Search over pressure for a target lattice parameter c in ZrIn2PbO6 (R32)

This search aimed to find the pressure that brings the lattice parameter c of ZrIn2PbO6 (R32) to 14.12 Å, within 0.02 Å. All runs used PET-OMat-S in UPET. Only the settings 0, 1.5, 3 and 4.5 GPa were available for the runs.

At 0 GPa, the first calculation gave 14.23 Å. Because pressure usually shortens the lattice parameters and the last result was too high, the next setting followed directly: 3 GPa. Its run gave 14.02 Å. Drawing a straight line through the last two results put the target near 1.6 GPa. The closest setting we could use was 1.5 GPa. It gave 14.12 Å. The value was within the tolerance, so we stopped after three runs.

The runs described above are collected in the following table, in the order they were made.

| pressure (GPa) | c (Å) |
|---|---|
| 0 | 14.23 |
| 3 | 14.02 |
| 1.5 | 14.12 |